We wanted to find the uniaxial strain along y at which AgBr (rock salt) had a volume per atom of 24.42 Å³, give or take 0.02 Å³. For that we ran r2SCAN in the unnamed code. Only the settings 0, +0.97, +1.28 and +1.39 % are admissible for the calculations.

We opened with a run at 0 %. It returned 24.20 Å³. Since stretching a crystal usually gives it more volume, and our value was too low, we went to +0.97 % next. It came out at 24.43 Å³. So we had hit the target within the tolerance and stopped. Interpolated between the runs, the exact value of 24.42 Å³ sat at about +0.928 %.